# Finding the strain along [001] under uniaxial stress at which LaNi2Ge2 (I4/mmm) reaches a given uniaxial stress

The task is to determine at which strain along [001] under uniaxial stress the uniaxial stress of LaNi2Ge2 (I4/mmm) comes to -0.78 GPa within 0.08 GPa. Each run is a PET-OMat-S calculation in UPET 0.3.1. Only the settings -1, -0.5, +0.5 and +1 % are open to calculation, so the search proceeds over this list alone.

The first run, at -0.5 %, gives -0.30 GPa. So far the value is too high. Since more stretching needs more tensile stress, the next setting should lie on the side that corrects this, and we therefore try -1 %, which gives -0.74 GPa. This is within the tolerance of the target, so the search ends here.